Which of 12 films that contain magnesium has an ionisation energy of 5.4 eV, within 0.1 eV? The ionisation energy is calculated for one candidate at a time, with r2SCAN in VASP 6.6.1. Geometry relaxation was done separately, using PBEsol.

Table of band gaps, one per candidate, from earlier calculations:

```json
[
  {"candidate": "Mg2SeS(11-20)", "crystal structure": "R-3m", "film": "5.6 Å", "band gap (eV)": 0.963},
  {"candidate": "CaMg2Sb2(0001)", "crystal structure": "P-3m1", "film": "7.5 Å", "band gap (eV)": 1.849},
  {"candidate": "MgSiAs2(110)", "crystal structure": "I-42d", "film": "8.4 Å", "band gap (eV)": 1.087},
  {"candidate": "Mg6SiGe2(001)", "crystal structure": "Immm", "film": "13.5 Å", "band gap (eV)": 0.621},
  {"candidate": "Mg3NiC4(010)", "crystal structure": "Immm", "film": "8.6 Å", "band gap (eV)": 0.342},
  {"candidate": "MgCdSe2(110)", "crystal structure": "I-42d", "film": "17.0 Å", "band gap (eV)": 2.363},
  {"candidate": "MgWO4(001)", "crystal structure": "P2/c", "film": "9.9 Å", "band gap (eV)": 3.578},
  {"candidate": "MgSe(11-20)", "crystal structure": "wurtzite", "film": "4.2 Å", "band gap (eV)": 3.697},
  {"candidate": "NaMgF3(100)", "crystal structure": "Pnma", "film": "8.2 Å", "band gap (eV)": 6.750},
  {"candidate": "Mg10Zn3Sn2O15(100)", "crystal structure": "–", "film": "13 Å, Sn at the surface", "band gap (eV)": 1.093},
  {"candidate": "MgCd3Ge4N8(010)", "crystal structure": "–", "film": "14 Å, Mg at the surface", "band gap (eV)": 1.477},
  {"candidate": "Mg2ZnHg2Te5(010)", "crystal structure": "Cm", "film": "4.5 Å", "band gap (eV)": 2.294}
]
```

Earlier results for films that contain magnesium show a trend. Those with a larger band gap mostly have a higher ionisation energy. This guides the choice of the next candidate.

1. Starting candidate: MgCd3Ge4N8(010), with 5.7 eV.
2. The value is too high, so the search moves to a smaller band gap. Mg10Zn3Sn2O15(100) has 1.093 eV, and its result is 5.4 eV.

The target was 5.4 eV. This crystal meets it. No further candidates are needed.